# Choice of pressure to reach a specified volume per atom for GaInCu2O4 (P-3m1)

For GaInCu2O4 (P-3m1), the pressure is sought at which the volume per atom equals 11.69 Å³ within 0.04 Å³. The search uses PBEsol as implemented in VASP 6.6.1. Runs may be carried out at 0, 3, 6, 9 and 12 GPa, and at no other settings.

Starting at 0 GPa yields 12.30 Å³. It is known that pressure lowers the volume per atom. With the present value too high, the search therefore moves to 3 GPa, which returns 12.04 Å³. On a linear estimate from the two most recent runs, the target lies near 7.0 GPa. A run at 6 GPa, the nearest available setting, gives 11.81 Å³. The change was in the right direction but too small. A run further along, at 9 GPa, gives 11.60 Å³. The target of 11.69 Å³ falls between the results for 6 GPa and 9 GPa, two neighbouring settings, and outside the tolerance of both. The search therefore closes with no setting found. The nearest result is 11.60 Å³, from 9 GPa, and a straight-line estimate places the target at about 7.7 GPa.